Calculations with HSE06@PBE in GPAW are used, one candidate at a time, to find which of 10 sheets that contain chlorine has an ionisation energy of 8.963 eV to within 0.100 eV. The crystal structures had been relaxed beforehand with rev-vdW-DF2. From earlier calculations, the band gap is available for every candidate. These values appear in the table that follows.

```
candidate	form	band gap (eV)
Ge2NCl	single layer	1.432
GeSnPCl	single layer	1.551
CaCl2	2 layers	7.244
MgCl2	2 layers	7.260
CdSnCl4	single layer	3.918
PbCl2	turned 180°, Cl over Cl	3.979
ZnCl2	3 layers	5.755
MoCl3	single layer	1.654
WCl2O2	2 layers	3.293
Ag2ReCl6	2 layers	2.468
```

Earlier results for sheets that contain chlorine show that those with a larger band gap mostly have a higher ionisation energy. This guides the choice among the candidates.

For ZnCl2, the first candidate, the ionisation energy comes out as 8.844 eV. Too low a result points to a larger band gap, and CaCl2, at 7.244 eV, is calculated next, yielding 9.010 eV. The tolerance is satisfied, which identifies this crystal as the one the search was looking for.